ZrO2 (Pca2_1): biaxial strain in the (001) plane required for a specified mean nearest-neighbour distance

The mean nearest-neighbour distance of ZrO2 (Pca2_1) depends on the biaxial strain in the (001) plane, and LDA runs in CP2K 2026.2 are used to find where it reaches 2.0454 Å, within 0.0006 Å. The workflow accepts -1.5, -1, -0.5 and 0 % as settings and no others.

The initial run is made at 0 % and gives 2.0535 Å.

It is known that stretching a crystal usually moves its atoms apart. As the value so far is too high, −1 % is the appropriate next setting. It yields 2.0455 Å.

This value is close enough to the target, and the search stops here.